# Finding the share of Ga replaced by Al that gives GaN (zinc blende) a chosen longitudinal speed of sound

The aim is to find the share of Ga replaced by Al at which GaN (zinc blende) has a longitudinal speed of sound of 7.780 km/s, within 0.200 km/s. The runs were made with PET-OMat-S in UPET. Only the settings 0, 25, 50, 75 and 100 % are available for runs.

The first run, at 75 %, gives 9.376 km/s. With the result too high and only one point so far, a second run at 25 % is needed. It yields 7.781 km/s. The target of 7.780 km/s is met at 25 %, with a value of 7.781 km/s, after two runs.